Which of these 14 crystals that contain magnesium has a band gap of 1.45 eV, within 0.30 eV? We find out by calculating band gap for one candidate after another with GLLB-SC in GPAW 26.7.0. Before any of this, the crystal structures were relaxed using PBEsol. We already have the mean atomic mass for every candidate, listed below.

<table>
<tr><th>candidate</th><th>structure</th><th>mean atomic mass (u)</th></tr>
<tr><td>CaMgAsI</td><td>Pmm2</td><td>67</td></tr>
<tr><td>MgHgTeSe</td><td>R3m</td><td>108</td></tr>
<tr><td>MgCu2SnS4</td><td>I-4</td><td>50</td></tr>
<tr><td>MgZn3S4</td><td>Pm</td><td>44</td></tr>
<tr><td>MgCl2</td><td>rutile</td><td>32</td></tr>
<tr><td>CaMg2As2</td><td>P-3m1</td><td>48</td></tr>
<tr><td>MgCdGe2P4</td><td>I-4</td><td>51</td></tr>
<tr><td>MgBeHg2S4</td><td>P3m1</td><td>70</td></tr>
<tr><td>Mg4Te3Se</td><td>Cm</td><td>70</td></tr>
<tr><td>MgSiP2</td><td>I-42d</td><td>29</td></tr>
<tr><td>LiMgN</td><td>Pnma</td><td>15</td></tr>
<tr><td>Mg3CdF8</td><td>C2/m</td><td>28</td></tr>
<tr><td>Mg2Zn2Te3Se</td><td>Pm</td><td>80</td></tr>
<tr><td>Mg3ZnSi4As8</td><td>P1</td><td>53</td></tr>
</table>

Here's a helpful pattern: among crystals that contain magnesium, the mean atomic mass and the band gap tend to move in opposite directions. A higher mean atomic mass mostly means a smaller band gap. Starting with CaMg2As2, the result is 2.55 eV. Too high. Next is MgCdGe2P4, whose mean atomic mass is higher at 51 u, and it gives 2.35 eV. The value being too high, the search turns to Mg3ZnSi4As8, which has a higher mean atomic mass (53 u). Its calculated value is 1.97 eV. Since the result is above the target, we pick CaMgAsI with its higher mean atomic mass of 67 u. That gives 2.85 eV. So CaMgAsI took us further from the target, even though mean atomic mass said otherwise. Mean atomic mass is only a rough guide, and the search continues. Since the result is above the target, we pick Mg2Zn2Te3Se with its higher mean atomic mass of 80 u. That gives 1.64 eV. That matches the target of 1.45 eV within the tolerance, so this crystal is the one we wanted.